At which biaxial strain in the (001) plane does NiPd3Si2Ge2 (Pm) attain a volume per atom of 14.69 Å³, within 0.02 Å³? PBEsol calculations in VASP 6.6.1 address this. Within this study, simulations are restricted to -1, 0, +1 and +2 %.

Initially, at 0 %, the value is 14.55 Å³. At this stage the result is too low. It is known that stretching a crystal usually gives it more volume. The search therefore moves to +1 %, which yields 14.69 Å³. This value is within the tolerance, and the search stops here after two runs.